## Finding the shear strain between [001] and [110] that gives MoSi2 (I4/mmm) a target mean nearest-neighbour distance

The mean nearest-neighbour distance of MoSi2 (I4/mmm) depends on the shear strain between [001] and [110], and PBEsol runs in the unnamed code are used to find where it reaches 2.5435 Å, within 0.0020 Å. The workflow accepts 0, +1.8, +3.6 and +5.4 % as settings and no others.

The initial run is made at +3.6 % and gives 2.5626 Å. This is too high, and one run does not show which way to go. A second run at 0 % gives 2.5864 Å. From the last two runs, a linear estimate places the target at about +6.5 %. At +5.4 %, the nearest setting available, the result is 2.5447 Å. The result matches the target 2.5435 Å within the tolerance, so no further runs are needed.